The search covers 11 films with (11-20) faces for a surface energy of 0.65 J/m², within 0.02 J/m². Each candidate is run separately with r2SCAN in VASP. The mean nearest-neighbour distance of every candidate is known from earlier calculations and listed below.

| candidate | crystal structure | film | mean nearest-neighbour distance (Å) |
|---|---|---|---|
| SrZrPI(11-20) | R3m | 6.1 Å | 2.78 |
| NiS(11-20) | R3m | 4.7 Å | 2.20 |
| MgTe(11-20) | wurtzite | 6.8 Å | 2.74 |
| LaCuO2(11-20) | R-3m | 7.7 Å | 1.92 |
| NbVC(11-20) | P3m1 | 6.0 Å | 2.02 |
| AlGa2Sb2As(11-20) | P3m1 | 4.2 Å | 2.51 |
| Cd5Te4S(11-20) | R3m | 9.0 Å | 2.71 |
| AlGaInAs3(11-20) | P3m1 | 8.3 Å | 2.47 |
| MgCdSeS(11-20) | P3m1 | 12.5 Å | 2.48 |
| KLuS2(11-20) | R-3m | 8.0 Å | 2.72 |
| In5Sb3As2(11-20) | R3m | 6.7 Å | 2.73 |

Earlier results for films with (11-20) faces show that a larger mean nearest-neighbour distance mostly goes with a lower surface energy, which guides the choice.

Starting with AlGa2Sb2As(11-20), the calculated surface energy is 0.47 J/m². Since the result falls short of the target, the next candidate is chosen with a smaller mean nearest-neighbour distance. This is AlGaInAs3(11-20), with a mean nearest-neighbour distance of 2.47 Å, and its calculation yields 0.65 J/m². With this result the search has found its crystal, after two runs.